### Finding the pressure that gives BaSrHf2O6 (Imm2) a chosen minimum direct gap

At what pressure does the minimum direct gap of BaSrHf2O6 (Imm2) reach 3.970 eV, within 0.006 eV? We answer this with calculations using vdW-DF-C09 in SIESTA. Only the following settings are available for runs: 0, 5, 10 and 20 GPa.

Starting at 0 GPa, we find 3.860 eV. An initial calculation at the limit of the range gave a value below the target. Only settings in one direction are therefore left, and 10 GPa follows with 3.986 eV.

Since the target falls between the values at 0 GPa and 10 GPa, the next run is at 5 GPa, in between. The result is 3.956 eV. We are left with two neighbouring settings, 5 GPa and 10 GPa, whose results bracket the target of 3.970 eV without either falling within the tolerance. The closer result belongs to 5 GPa: 3.956 eV. A straight line through both results meets the target at about 7.3 GPa.